## Searching among crystals that contain oxygen for a crystal with a given minimum direct gap

The task is to pick from 11 crystals that contain oxygen one whose minimum direct gap is 3.151 eV, to within 0.100 eV. I run MS2 calculations in VASP for one candidate after another. Before these calculations, I relaxed the crystal structures with PBEsol. I use the known mean atomic mass of the candidates, given in the following table.

```
candidate	structure	mean atomic mass (u)
In2CdGeO6	R3	51.07
BPO4	P3_121	17.63
K2TaNbO6	Fm-3m	44.80
BaHf2PbO6	P4/mmm	79.75
Sc2Sn2O7	Fd-3m	39.94
Zr3GeO8	C2/m	39.52
ScGaSi2O7	C2	25.71
Ba2TiSnO6	P4/mmm	53.72
SiGeO4	P2	27.45
ZrGePb2O6	Amm2	67.42
SnO2	P3_121	50.24
```

In earlier results for crystals that contain oxygen, the minimum direct gap is mostly smaller when the mean atomic mass is higher. This tells me which candidate to try.

1. For ScGaSi2O7, my first candidate, I obtain 4.574 eV.
2. The value is too high, so the next candidate is Sc2Sn2O7, with a higher mean atomic mass of 39.94 u. It yields 3.180 eV.

With this I have found the crystal for the target of 3.151 eV after two runs.